Matching a wanted elastic constant C44 within crystals of space group P4/mmm that contain oxygen

Using SevenNet-l3i5 in SevenNet, we calculate the elastic constant C44 of 9 crystals of space group P4/mmm that contain oxygen one after the other until one of them comes within 2.0 GPa of 15.2 GPa. Earlier calculations provide the formation energy of every candidate, as summarized in the following table.

```
candidate,formation energy (eV/atom)
ZrTiSn2O6,-2.2085
NaAuO,-0.7077
Gd2TiAlO6,-3.1047
ZrTiPb2O6,-2.3180
Ba2NbBiO6,-2.2999
CsLaSb2O7,-1.9352
Ca2ZrTiO6,-3.0495
ZrTiGe2O6,-1.9340
NaLaTa2O6,-2.7551
```

In crystals of space group P4/mmm that contain oxygen, as earlier results show, the elastic constant C44 mostly decreases as the formation energy becomes higher. This served as our guide in the search.

1. The first candidate is Ca2ZrTiO6, and its elastic constant C44 comes out as 69.1 GPa.
2. The result is above the target. We therefore pick NaAuO, whose formation energy is higher at -0.7077 eV/atom, and obtain 16.1 GPa.

This is the crystal we were looking for, so the search ends here.